This search looks for the strain along [11-20] under uniaxial stress at which the transverse strain of MgCdTe2 (P3m1) equals -0.488 %, to within 0.100 %. All runs are done with PET-MAD-S 1.6 in UPET 0.3.1. Only -3, -1.5, +1.5 and +3 % are possible as settings for the runs.

The first setting is -3 %, and it gives 1.009 %.
So far the result is too high. It is known that a crystal that is stretched in one direction usually shrinks across it. This points to +1.5 % as the next setting, which gives -0.490 %.
This is within the tolerance. The search is complete.